Adjusting the biaxial strain in the (100) plane to reach a target volume per atom in VNi2 (Immm)

Here we search for the biaxial strain in the (100) plane that gives VNi2 (Immm) a volume per atom of 11.07 Å³, to within 0.01 Å³. The calculations are done with r2SCAN, using VASP. It helps to know from the start that runs are possible only at -1.5, -1, -0.5 and 0 % and at no setting in between.

To start, we run the calculation at 0 %. It gives 11.13 Å³. At this point the result is too high. Here a basic fact helps us: stretching a crystal usually gives it more volume. Following it, we choose −0.5 % for the next run and obtain 11.07 Å³. This is within the tolerance, so we stop. In total the search needed two runs.